We ask at which biaxial strain in the (001) plane the minimum optical phonon frequency of SnO2 (rutile) reaches 155 cm⁻¹, within 1 cm⁻¹, and answer with rigid-ion Morse calculations in LAMMPS. Here the calculation accepts only a few settings, namely -1.5, -1, -0.5 and 0 %.

We start with 0 % and obtain 171 cm⁻¹.
Our first choice is the setting at one end of the range, and the result is too high. Only one side is left to search. We continue with −1 %, which gives 161 cm⁻¹.
A linear estimate from the last two runs points to about −1.60 %. We run at −1.5 %, the closest setting we have, and get 155 cm⁻¹.
The result matches 155 cm⁻¹ within the tolerance, which ends the search.

All runs from the steps above appear below, listed in the order we made them.

```
strain (%),min. optical phonon at Γ (cm⁻¹)
0,171
-1,161
-1.5,155
```